Calculations with PET-MAD-S 1.6 in UPET are used to find the strain along [0001] under uniaxial stress at which the transverse strain of SrCuSb (P6_3/mmc) comes to −0.14 %, within 0.03 %. The available runs cover -2, -1, +1 and +2 % and nothing in between.

The search opens at −2 %, where the result is 0.34 %. So far the result is too high, and a crystal that is stretched in one direction usually shrinks across it. That points the search toward −1 %, where the value becomes 0.17 %. Treating the change between the last two runs as linear, we expect the target near +0.8 %. The run at +1 %, the nearest available, gives −0.15 %. This lies close enough to the target to end the search.